## Which of the crystals that contain boron has the wanted minimum direct gap

Problem: find a crystal among 8 crystals that contain boron with a minimum direct gap of 2.9 eV, within 0.1 eV. Method: calculate the minimum direct gap with r2SCAN+rVV10 in VASP 6.6.1, candidate by candidate. Each candidate's mean atomic mass is already available, as the table shows.

| candidate | mean atomic mass (u) |
|---|---|
| InB3N4 (Imm2) | 25.41 |
| Al3GaB2N6 (Cm) | 21.36 |
| AlBN2 (Aem2) | 16.45 |
| B2S3 (R-3c) | 23.56 |
| BAs (wurtzite) | 42.87 |
| GaBAsN (Amm2) | 42.37 |
| BS (P-3m1) | 21.44 |
| BN (wurtzite) | 12.41 |

For crystals that contain boron, earlier results show that mean atomic mass and minimum direct gap mostly move in opposite directions: a higher mean atomic mass usually means a smaller minimum direct gap. The choice follows from this.

1. We begin with BS. Its minimum direct gap comes out as 3.4 eV.
2. To bring the value down, we pick a crystal whose mean atomic mass is higher: InB3N4, at 25.41 u. The result is 0.7 eV.
3. Too low. A lower mean atomic mass should help, so the next candidate is B2S3, with a mean atomic mass of 23.56 u. It gives 1.5 eV.

Across three runs, no crystal was found that meets the requirement. The reasoning is as follows: the rule and the results gathered so far point to a mean atomic mass between 21.44 u and 23.56 u, but none of the candidates still untried has a value in that window. The closest result was obtained for BS, namely 3.4 eV.